Search for a target effective hole mass among crystals of three elements

The aim is to find which of 10 crystals of three elements has an effective hole mass of 0.42 mₑ, within 0.06 mₑ. The effective hole mass is calculated for one candidate at a time with PBEsol in CP2K. The table below lists the minimum direct gap of each candidate as obtained in earlier calculations.

```
candidate         minimum direct gap (eV)
CdPbTe2 (P3m1)                       1.24
KNaTe (P4/nmm)                       1.88
Al5SbAs4 (R3m)                       0.61
HfSi4C5 (I-4)                        1.92
Hf5SiN8 (I-4)                        1.81
CdP2O6 (P-31m)                       4.45
Ca4Te3Se (Pm-3m)                     1.56
NbPO5 (P4/nmm)                       3.46
GaAlN2 (C2)                          2.15
HfGeO4 (P-42_1m)                     2.22
```

Previous results for crystals of three elements show minimum direct gap and effective hole mass rising together in most cases, those with a larger minimum direct gap having a larger effective hole mass. This was used to direct the search.

1. Hf5SiN8 is calculated first and gives 1.42 mₑ.
2. The result lies above the target, so Al5SbAs4, whose minimum direct gap is smaller at 0.61 eV, is calculated next. It yields 0.25 mₑ.
3. By a straight line through the last two points, the target corresponds to a minimum direct gap of about 0.78 eV. CdPbTe2, with 1.24 eV, is the closest of the remaining crystals and gives 0.38 mₑ.

As the result lies within the tolerance, the search ended with this crystal.